# Biaxial strain in the (001) plane as a control on the volume per atom of Ti2Cd (I4/mmm)

This section traces a search for the biaxial strain in the (001) plane at which the volume per atom of Ti2Cd (I4/mmm) equals 18.551 Å³, within 0.020 Å³, based on MACE-MPA-0 calculations performed in MACE 0.3.16. No settings other than -0.8, 0, +0.8 and +1.6 % were considered in the runs.

Starting at 0 %, the result is 18.316 Å³.

The current value is too low, and the physics offers a clear guide here: stretching a crystal usually gives it more volume. Following this, the search turns to +0.8 %, where the value is 18.433 Å³.

The last two runs, joined by a straight line, point to roughly +1.61 %. At +1.6 %, the closest setting available, the value is 18.541 Å³.

With the result now inside the tolerance, the search ends. It required three runs in all.